Locating the target band gap in a screen of crystals of four elements

The task is to find, among 12 crystals of four elements, one with a band gap of 0.53 eV within 0.08 eV. The band gap is calculated with MS2 in GPAW, candidate by candidate. Structures come from an earlier relaxation with PBEsol.

The mean atomic mass is available for all candidates:

| candidate | mean atomic mass (u) |
|---|---|
| Ti2Ta2Si3Ge (Pmmm) | 76.81 |
| BaZrAl2O6 (P4/mmm) | 37.85 |
| Al4SbAs2P (Cm) | 51.31 |
| GaIn2TlTe4 (I222) | 126.77 |
| InAuAsCl (R3m) | 105.54 |
| Ti2Ta2Si3Ge (Pmm2) | 76.81 |
| Ga3In3As4P2 (Pm) | 76.27 |
| KNa2TlF6 (Fm-3m) | 40.34 |
| ZrTaWC3 (P3m1) | 82.01 |
| Zn3BeTeS3 (R3m) | 53.62 |
| AlGa2InSb4 (P3m1) | 96.04 |
| CrAgTeSe (R3m) | 91.61 |

Among crystals of four elements, a higher mean atomic mass has mostly gone with a smaller band gap in earlier results, and the choice follows this.

Starting with ZrTaWC3, we obtain a band gap of 0.00 eV. Too low. We move to a lower mean atomic mass and take Ga3In3As4P2 (76.27 u), which gives 0.49 eV. The target of 0.53 eV is met, and the search ends with this crystal.